It was to be determined at which pressure the Grüneisen parameter of LaS (rock salt) comes to 1.457 within 0.008. Calculations were performed with VASP at the PBEsol level. Runs are available at 0, 2, 4 and 6 GPa only.

Initially, 0 GPa was used, and 1.574 was obtained. A value above the target was obtained in the first run, which used a setting at one end of the range. The search is therefore continued on the one remaining side, with 2 GPa. The result is 1.513. Drawing a straight line through the last two points yields about 3.8 GPa for the target. The next run was therefore performed at 4 GPa, giving 1.459. This lies within the tolerance, and the search is ended.

All runs described above are listed in the table below in the order in which they were performed.

| pressure (GPa) | Grüneisen parameter at 300 K |
|---|---|
| 0 | 1.574 |
| 2 | 1.513 |
| 4 | 1.459 |